## Locating the thickness of a film with (111) faces at which CdF2 (fluorite) attains a given band gap

At what thickness of a film with (111) faces does the band gap of CdF2 (fluorite) reach 3.214 eV, within 0.005 eV? We answer this with revPBE+D3(BJ) calculations in Quantum ESPRESSO. The crystal structures had been relaxed with PBE before these calculations. Runs are limited to 9.5, 12.7, 15.9 and 19 Å, and no intermediate settings are available.

A first calculation is made at 15.9 Å and gives 3.137 eV.

This is too low, and a single run does not show which way to go, so a second run is made at 12.7 Å. It gives 3.167 eV.

Since the last step moved toward the target but fell short, the next setting is 9.5 Å, further along. The result is 3.213 eV.

The target value is thus reached within the tolerance, and the search ends at this point.